Finding a crystal with a set band gap among crystals of two elements

Among 12 crystals of two elements, one with a band gap of 4.3 eV is sought. The tolerance is 0.4 eV. Candidates are calculated one after another with HSE06 in VASP. A prior relaxation with PBE provided the structures for these calculations. The mean atomic mass is known for all candidates. The table lists it.

```
candidate,structure,mean atomic mass (u)
Ga2O3,R-3c,37.5
TaAs,zinc blende,127.9
AlF3,R-3c,21.0
Gd2O3,P-3m1,72.5
CuCl,wurtzite,49.5
SrF2,fluorite,41.9
BiSb,zinc blende,165.4
BaF2,fluorite,58.4
HfO2,rutile,70.2
AlAs,rock salt,51.0
SiO2,Fd-3m,20.0
AgBr,rock salt,93.9
```

For crystals of two elements, earlier results link mean atomic mass and band gap. A higher value of one mostly comes with a lower value of the other. The choice of candidates follows this.

A first calculation for SiO2 yields a band gap of 7.1 eV.

Too high a value calls for a higher mean atomic mass. The next candidate is AlAs, at 51.0 u. The result is 0.0 eV.

A linear estimate from the last two results gives a mean atomic mass of about 32.2 u. The closest remaining candidate is Ga2O3, with 37.5 u. Its result is 4.1 eV.

The result matches the target of 4.3 eV within the tolerance. The search ends with this crystal.